### Finding the share of Rh replaced by Au that gives MgRh (CsCl type) the wanted longitudinal speed of sound

The aim is to locate the share of Rh replaced by Au for which MgRh (CsCl type) has a longitudinal speed of sound of 4.742 km/s, accurate to 0.090 km/s, and UPET calculations at the PET-OMAD-S level serve this purpose. Calculations are available only at 0, 25, 50 and 100 %, so the answer has to be drawn from these settings.

The search begins at 50 %, where the result is 4.096 km/s. The result falls short of the target, but one run alone does not reveal which way to move, so a further calculation at 100 % follows and gives 3.464 km/s.

Reversing direction after a step the wrong way, the search continues at 25 % and obtains 4.736 km/s. This value is within the tolerance of the target, so no further runs were needed, and the search was complete after three runs.